**How to find the biaxial strain in the (0001) plane that gives MgZn2CdS4 (P3m1) a wanted in-plane stress**

Here we search for the biaxial strain in the (0001) plane that gives MgZn2CdS4 (P3m1) an in-plane stress of -1.79 GPa, with a tolerance of 0.20 GPa, by running r2SCAN calculations in the unnamed code. Runs are available at -1.5, -0.75, +0.75 and +1.5 % and at no other settings.

A first calculation at +0.75 % yields 0.88 GPa.

The result is too high, and more stretching needs more tensile stress. Following that, we choose -1.5 % for the next run and obtain -1.87 GPa.

That is within the tolerance, and no further runs are needed.